Question: for which biaxial strain in its plane is the film height of NbWSe2S2 (single layer) equal to 3.23 Å, within 0.01 Å? I settle it with calculations at the PBE level in VASP. I can only carry out calculations at -1.6, -0.8, 0, +0.8 and +1.6 % and at no other setting.

I start at +1.6 %, which gives 3.21 Å. I began with the setting at the end of the range. The value there is too low, so the remaining candidates all lie on one side, and I continue with +0.8 %, which gives 3.23 Å. This satisfies the tolerance, so no further run is needed.